YAl2InN4 (Pmmm): finding the pressure that gives the wanted mean nearest-neighbour distance

For YAl2InN4 (Pmmm), which pressure gives a mean nearest-neighbour distance of 2.197 Å? A result within 0.001 Å counts. We find out with PBEsol in VASP. The calculations can be done at 0, 2.5, 5 and 7.5 GPa. No other settings are available.

The first try is at 0 GPa, and it gives 2.222 Å. The last value was too high. Since pressure usually brings the atoms closer together, the right move is toward 2.5 GPa. The result there is 2.213 Å.

Draw a straight line through the last two results. It hits the target near 6.9 GPa. We run at 7.5 GPa, the closest setting we have, and get 2.197 Å. Good, that is within the tolerance. No more runs are needed.